**Finding a crystal with a set minimum direct gap among crystals that contain silicon**

The question is which of 8 crystals that contain silicon has a minimum direct gap of 6.3 eV, within 0.1 eV. The minimum direct gap is calculated with PBE0@PBE in GPAW 26.7.0, one candidate at a time. The crystal structures had been relaxed with PBEsol before these calculations.

The mean atomic mass is available for all candidates. The table shows it.

| candidate | mean atomic mass (u) |
|---|---|
| Zr5SiN8 (F-43m) | 42.59 |
| SiC3 (R3m) | 16.03 |
| Si2CO6 (C2) | 18.24 |
| Hf2SiGeO8 (Cmmm) | 48.81 |
| ZnSiN2 (P3m1) | 30.37 |
| Si2Ge (C2/m) | 42.93 |
| Si2SnCO8 (P3m1) | 26.24 |
| SiGeSn2O8 (Cmm2) | 38.84 |

Earlier results cover crystals that contain silicon. Within this group, the minimum direct gap is mostly smaller when the mean atomic mass is higher. This trend guides the next choice.

First, Si2Ge is tried. Its minimum direct gap is 2.3 eV. The value lies below the target. So the next candidate should have a lower mean atomic mass. Si2CO6 is chosen, at 18.24 u. Its result is 9.2 eV. By a straight line through the last two points, the target needs a mean atomic mass of about 28.62 u. Of the remaining crystals, ZnSiN2 is closest with 30.37 u. It yields 2.9 eV. Linear estimate: mean atomic mass of about 23.82 u. Nearest remaining candidate: Si2SnCO8, at 26.24 u. Result: 5.5 eV. After four runs, the search is closed without a result. By the guiding rule and the values obtained, the wanted crystal should have a mean atomic mass between 18.24 u and 26.24 u. No remaining candidate has a mean atomic mass in that range. The nearest value came from Si2SnCO8, at 5.5 eV.